**Crystals of two elements: search for a prescribed volume per atom**

Among 14 crystals of two elements, which one has a volume per atom of 10.12 Å³, to within 0.70 Å³? Candidates are calculated one after the other with LDA in VASP. For all candidates, the mean atomic mass is available in advance. The values are as follows.

| candidate | structure | mean atomic mass (u) |
|---|---|---|
| HfN | CsCl type | 96.2 |
| InP | rock salt | 72.9 |
| GaAs | WC type | 72.3 |
| PbS | NiAs type | 119.6 |
| NaF | rock salt | 21.0 |
| CaPb | P4/mmm | 123.6 |
| LaBi | zinc blende | 173.9 |
| NiSi | Pnma | 43.4 |
| SiC | P6_3mc | 20.0 |
| ZnO | wurtzite | 40.7 |
| Ti3Si | Fm-3m | 42.9 |
| AgPt3 | ReO3 type | 173.3 |
| Be5Au | F-43m | 40.3 |
| HfB | rock salt | 94.7 |

For crystals of two elements, previous results indicate that the volume per atom is mostly larger where the mean atomic mass is higher. The next candidate is chosen on this basis.

1. The search begins with HfB. Its volume per atom is calculated to be 13.46 Å³.
2. As the result is too high, a candidate with a lower mean atomic mass is taken next. For InP (72.9 u), the calculation gives 19.92 Å³.
3. Against the expected trend, InP lies further from the target than before. The mean atomic mass evidently does not determine the result alone, and the search proceeds. Since the result exceeds the target, the next candidate should have a lower mean atomic mass. SiC, at 20.0 u, is selected and yields 10.15 Å³.

This is the crystal that was sought, and the search concludes here.